### Search among films that contain aluminium for a given electron affinity

Which of 10 films that contain aluminium had an electron affinity of 3.93 eV, to within 0.04 eV, was determined by calculating one candidate at a time with r2SCAN+D3(BJ)-ATM in the unnamed plane-wave code.

Earlier calculations had already given the band gap of every candidate. These values were as follows.

```json
[
  {"candidate": "AlGaInP3(11-20)", "crystal structure": "P3m1", "film": "5.9 Å", "band gap (eV)": 0.893},
  {"candidate": "AlCuSe2(110)", "crystal structure": "I-42d", "film": "10.0 Å", "band gap (eV)": 1.479},
  {"candidate": "ZnAlNO(100)", "crystal structure": "Pca2_1", "film": "11.0 Å", "band gap (eV)": 2.184},
  {"candidate": "TaAlO4(001)", "crystal structure": "C2/m", "film": "12.3 Å", "band gap (eV)": 4.407},
  {"candidate": "Al3InBAs5(11-20)", "crystal structure": "R3m", "film": "7.9 Å", "band gap (eV)": 1.231},
  {"candidate": "AlInSbAs(11-20)", "crystal structure": "P3m1", "film": "10.9 Å", "band gap (eV)": 1.255},
  {"candidate": "AlGaCu2O4(11-20)", "crystal structure": "P-3m1", "film": "7.4 Å", "band gap (eV)": 1.246},
  {"candidate": "Al2GaInN4(100)", "crystal structure": "I-4", "film": "9.1 Å", "band gap (eV)": 0.716},
  {"candidate": "ZnAlPS(11-20)", "crystal structure": "R3m", "film": "9.6 Å", "band gap (eV)": 2.138},
  {"candidate": "AlGa2As3(100)", "crystal structure": "Imm2", "film": "8.0 Å", "band gap (eV)": 1.352}
]
```

Since earlier results for films that contain aluminium had mostly paired a larger band gap with a smaller electron affinity, this relation was used to pick the next candidate.

First, Al2GaInN4(100) was calculated, giving 4.33 eV. Since the value was above the target, the search moved to a larger band gap with AlCuSe2(110), at 1.479 eV, which gave 4.00 eV. The result exceeded the target, and ZnAlPS(11-20), whose band gap was 2.138 eV, was chosen for its larger band gap. It gave 3.93 eV. The search ended with ZnAlPS(11-20), whose result of 3.93 eV met the target. In total, three runs were made.